The question is at which biaxial strain in the (0001) plane the volume per atom of Y2O3 (P-3m1) reaches 13.802 Å³, within 0.009 Å³. I answered it with PET-OMat-S calculations in UPET 0.3.1. Calculations can only be done at -0.5, 0, +0.5 and +1 %.

Starting at 0 %, the result is 13.747 Å³.

So far the value is too low. The next setting follows from the fact that stretching a crystal usually gives it more volume, which points to +1 %. Its result is 13.862 Å³.

A linear estimate from the last two points puts the target near +0.48 %. The closest setting that can be run is +0.5 %, and it gives 13.803 Å³.

That result is within the tolerance of the target, which ends the search.